## Screening of indium-doped crystals that contain germanium for a chosen value of the change in volume per atom

Among 11 indium-doped crystals that contain germanium, I look for a change in volume per atom of 1.23 % within 0.20 %. Each candidate is calculated in turn with PBE in VASP.

For each candidate, earlier calculations provide the distance to the site's neighbours, which I list below.

| candidate | crystal structure | defect | mean distance to neighbours (Å) |
|---|---|---|---|
| SiGe3O8 | P2 | In-doped, cell of 24 atoms | 2.1214 |
| Mg2GeSnO6 | R3 | In-doped, cell of 40 atoms | 2.1982 |
| GeSnSe4 | I-4 | In-doped, cell of 30 atoms | 2.6359 |
| SiGeSn | P3m1 | In-doped, cell of 24 atoms | 2.7255 |
| Ge2SnTeSe2 | P3m1 | In-doped, cell of 24 atoms | 2.9385 |
| ZrHfGe2O8 | I-4 | In-doped, cell of 24 atoms | 2.0556 |
| Si2Ge3Sn | P3m1 | In-doped, cell of 24 atoms | 2.6088 |
| Si3Ge2O10 | C2 | In-doped, cell of 30 atoms | 2.0467 |
| GeSn7 | P-43m | In-doped, cell of 32 atoms | 2.8544 |
| CdGeN2 | R3m | In-doped, cell of 28 atoms | 2.1498 |
| Si3Ge5Sn2 | R3m | In-doped, cell of 30 atoms | 2.6460 |

Earlier results for indium-doped crystals that contain germanium show that those with a larger distance to the site's neighbours mostly have a smaller change in volume per atom. I use this trend to guide the choice of the next candidate. I begin with In-doped SiGe3O8 and find a change in volume per atom of 5.36 %. Since the value is too high, the next candidate should have a larger distance to the site's neighbours. I take In-doped GeSn7 (2.8544 Å), which yields 0.83 %. From a linear estimate based on the last two results, I expect the target near a distance to the site's neighbours of 2.7897 Å. The nearest remaining candidate is In-doped SiGeSn, at 2.7255 Å, which yields 1.61 %. For a target of 1.23 %, the results so far narrow the expected distance to the site's neighbours to the interval from 2.7255 Å to 2.8544 Å. None of the untried candidates lies within this interval, and the search therefore ends without a hit. The best result, obtained for In-doped SiGeSn, was 1.61 %.